The search covered 12 films with (11-20) faces, and the aim was a surface energy of 0.30 J/m², within 0.07 J/m². The surface energy was obtained for each candidate in turn with MACE-MPA-0 in MACE.

For each candidate, the mean nearest-neighbour distance was available from previous calculations, as the table shows.

| candidate | crystal structure | film | mean nearest-neighbour distance (Å) |
|---|---|---|---|
| LiNbO3(11-20) | R3c | 10.4 Å | 1.905 |
| TaCr3CN3(11-20) | P3m1 | 4.1 Å | 1.922 |
| MoAs(11-20) | P6_3/mmc | 5.0 Å | 2.485 |
| AlNiCu2(11-20) | R-3m | 6.5 Å | 2.474 |
| TiCrC2(11-20) | R-3m | 7.3 Å | 1.980 |
| MgGaInO4(11-20) | R3m | 8.5 Å | 1.980 |
| CdSnTe2(11-20) | R-3m | 6.7 Å | 2.951 |
| Ni2SbAs(11-20) | P-6m2 | 11.3 Å | 2.447 |
| TaSiC2(11-20) | P3m1 | 9.6 Å | 1.900 |
| ZnCdSe2(11-20) | P3m1 | 4.2 Å | 2.459 |
| SrZrO2(11-20) | R3m | 5.5 Å | 2.122 |
| GeSnTeSe(11-20) | R3m | 14.9 Å | 2.753 |

For films with (11-20) faces, earlier work had found that the surface energy tended to be lower when the mean nearest-neighbour distance was larger. This served as a guide in choosing candidates.

1. The first crystal calculated was TiCrC2(11-20). Its surface energy came out at 2.71 J/m².
2. Since the result was too high, the search moved to GeSnTeSe(11-20), a crystal with a larger mean nearest-neighbour distance of 2.753 Å. Its value was 0.27 J/m².

This crystal was therefore the one sought, and the search ended after two runs.